The task: find, among 14 crystals that contain phosphorus, a crystal whose shear modulus is 14.5 GPa, within 2.0 GPa. Each candidate gets its own PBE calculation in VASP 6.6.1.

The next table collects the mean nearest-neighbour distance for each candidate, as found in earlier calculations.

| candidate | structure | mean nearest-neighbour distance (Å) |
|---|---|---|
| TaNbAsP | P3m1 | 2.5648 |
| AlGaSbP | R3m | 2.4687 |
| Ga3SbAsP | Imm2 | 2.4928 |
| Ga2PN | Pmc2_1 | 2.0937 |
| MgAgP | P-62m | 2.6351 |
| NaSrIn3P4 | P-43m | 2.6823 |
| ScInPN | P3m1 | 2.2823 |
| Li2NbPO6 | R3 | 1.8196 |
| Al3As2P | Cmc2_1 | 2.4167 |
| Ga5SbAs2P2 | R3m | 2.4478 |
| Al2InAsP2 | Cm | 2.4350 |
| Al3SbP2 | Imm2 | 2.4309 |
| Al5GaAsP5 | Pmm2 | 2.3901 |
| Al2GaIn2P5 | Cm | 2.4190 |

Earlier results on crystals that contain phosphorus point to a trend: where the mean nearest-neighbour distance is larger, the shear modulus is mostly lower. This trend guides the choice.

We begin the search with ScInPN and obtain 30.2 GPa. Since the value lies above the target, we move to a larger mean nearest-neighbour distance and take Al2GaIn2P5, at 2.4190 Å. It yields 40.4 GPa. The result for Al2GaIn2P5 moves away from the target, against the rule of thumb, so the mean nearest-neighbour distance does not decide everything. We need a lower value, so we choose MgAgP, with a larger mean nearest-neighbour distance of 2.6351 Å. Its result is 22.3 GPa. Too high. A larger mean nearest-neighbour distance should help, so we try NaSrIn3P4 (2.6823 Å) and get 13.3 GPa. That value matches the target, 14.5 GPa, and the search ends after four runs.